Let us find the strain along [1-100] under uniaxial stress at which Al4AsP3 (R3m) reaches a volume per atom of 21.47 Å³, to within 0.01 Å³. We try settings one at a time, calculating each with tblite at the GFN1-xTB level. Keep in mind that results can be obtained for -3, -2, -1 and 0 % only, so those are the settings we can check.

Run one is at -1 % and yields 21.37 Å³.

The value so far is too low. Since stretching a crystal usually gives it more volume, the next setting should be 0 %. It gives 21.47 Å³.

This is within the tolerance. The answer is 0 %, with 21.47 Å³, found after two runs.